Maximum gap near the Fermi level across point defects in crystals that contain mercury: a screening study

The question is which of 9 point defects in crystals that contain mercury has a maximum gap near the Fermi level of 0.739 eV, within 0.020 eV. The maximum gap near the Fermi level is calculated for one candidate at a time with PBEsol in VASP. For each candidate, the distance to the site's neighbours is already known from earlier calculations:

```
candidate   crystal structure                      defect  mean distance to neighbours (Å)
ZnCdHgSe3                Imm2  Bi-doped, cell of 30 atoms                            2.840
Ga2HgSe4                  I-4  Al-doped, cell of 35 atoms                            2.415
MgHgTeSe                 Pmm2                       25% P                            2.487
Zn5HgSe3S3               P3m1  Mg-doped, cell of 36 atoms                            2.528
Mg2HgTe2Se              I-4m2  Cu-doped, cell of 30 atoms                            2.545
In2HgTe4                  I-4                      25% Zr                            2.764
Cu2HgBr4                I-42m  Bi-doped, cell of 35 atoms                            2.798
Cd5HgS6                    Pm  In-doped, cell of 24 atoms                            2.517
Mg2Zn3HgS6               P3m1  Li-doped, cell of 36 atoms                            2.410
```

Guiding the choice is a trend seen in earlier results for point defects in crystals that contain mercury, where a larger distance to the site's neighbours mostly goes with a smaller maximum gap near the Fermi level.

First in line is Li-doped Mg2Zn3HgS6, whose maximum gap near the Fermi level is 1.326 eV.

Too high. Next comes In2HgTe4 with 25% Zr, whose distance to the site's neighbours is larger, at 2.764 Å, and its result is 0.529 eV.

This is too low, so a crystal with a smaller distance to the site's neighbours is next: Cu-doped Mg2HgTe2Se, with 2.545 Å. It gives 0.735 eV.

Thus the crystal being looked for is found after three runs.